Adjusting biaxial strain in the (0001) plane to set the band gap of MoS2 (P6_3/mmc)

The question is at which biaxial strain in the (0001) plane the band gap of MoS2 (P6_3/mmc) equals 1.344 eV, to within 0.008 eV. It is answered by HSE06@PBE calculations carried out in GPAW. The crystal structures were relaxed beforehand with PBE+D3(BJ). Runs are available only at the following settings: -4.5, -3, -1.5 and 0 %.

The first run is made at 0 % and gives 1.253 eV. First run: boundary setting, value too low. Consequently only one direction is open. The next run, with -3 %, returns 1.346 eV. This meets the target within the tolerance, which concludes the search. Interpolating between the calculated points, 1.344 eV corresponds to a setting of about -2.94 %.